## Finding the biaxial strain in the (0001) plane at which VGaC2 (P3m1) reaches a target volume per atom

The aim is to find the biaxial strain in the (0001) plane at which the volume per atom of VGaC2 (P3m1) equals 12.480 Å³ to within 0.020 Å³. I use PBE calculations carried out with VASP. Calculations were feasible at -1, 0, +1 and +2 % and at no other setting.

I start at 0 % and obtain 12.327 Å³. At this point my result was too low. It is known that stretching a crystal usually gives it more volume, so the next setting I chose was +2 %, and it yielded 12.635 Å³. Drawing a straight line through the two most recent results, I place the target at about +1.0 %. The calculation at +1 %, the closest setting available, yields 12.479 Å³. This matches the target of 12.480 Å³ within the tolerance, so I stopped the search after three runs.